For NaC (I4_1/acd), we look for the thickness of a film with (110) faces that gives an electron affinity of 1.810 eV (within 0.050 eV). Calculations with PBEsol in VASP 6.6.1 will tell us. The available settings are 4.7, 7.1, 9.5 and 11.8 Å. No values in between can be computed here.

Our starting point is 9.5 Å. There the value is 1.644 eV.
Too low. We need a second point to see which way the value moves. At 11.8 Å it is 1.832 eV.
That is within the tolerance, so the search ends.